**Finding the biaxial strain in the (100) plane that gives LiTeH (Pmc2_1) a chosen density**

This section finds the biaxial strain in the (100) plane at which the density of LiTeH (Pmc2_1) comes to 3.261 g/cm³, within 0.004 g/cm³, using calculations with rev-vdW-DF2 in CP2K. Calculations are available only at 0, +0.75, +1.5 and +2.25 %.

The first run, at 0 %, gives 3.286 g/cm³. So far the value is too high. It is known that stretching a crystal usually lowers its density, and this points to +0.75 % as the next setting. The calculation there gives 3.260 g/cm³. Since the value is now within the tolerance, no further runs are needed. The search took two runs in all. To hit exactly 3.261 g/cm³, interpolation between the runs suggests a setting of about +0.721 %.